At which biaxial strain in the (0001) plane would the density of Ti2CN (R-3m) come to 4.996 g/cm³, within 0.008 g/cm³? We answered this with PET-OMat-S runs in UPET 0.3.1. The available runs covered 0, +0.75, +1.5 and +2.25 % and no other settings.

A first run at +2.25 % gave 4.942 g/cm³.

The result so far was too low. It is known that stretching a crystal usually lowers its density, so +1.5 % was chosen next and gave 4.995 g/cm³.

That result lay close enough to the target of 4.996 g/cm³, so no further runs were made.